The question is at which pressure the shortest interatomic distance of Rh2Ge (Pnma) reaches 2.456 Å, within 0.002 Å. I answered it with r2SCAN calculations in the unnamed plane-wave code. The choice is limited to 0, 3, 7 and 30 GPa, so any answer has to be one of those.

The first run, at 0 GPa, gives 2.469 Å.
The value so far is too high. Since pressure usually brings the atoms closer together, the next setting to try is 7 GPa, and that gives 2.456 Å.
That is within the tolerance, so the search stops here.